### Locating the biaxial strain in the (001) plane at which NaHO (P2_1/m) attains a required volume per atom

To identify the biaxial strain in the (001) plane giving a volume per atom of 10.206 Å³ (tolerance 0.030 Å³) for NaHO (P2_1/m), we performed PBEsol calculations in VASP 6.6.1 at several settings. Runs are available at -2, -1, 0, +1 and +2 % and at no other settings.

At 0 %, the calculated value is 10.359 Å³. Because stretching a crystal usually gives it more volume, a result that is too high points towards -1 %. The calculation at that setting gives 10.201 Å³. This meets the target within the tolerance, and the search is therefore complete. Interpolated between the calculated settings, the exact value 10.206 Å³ lies at approximately -0.97 %.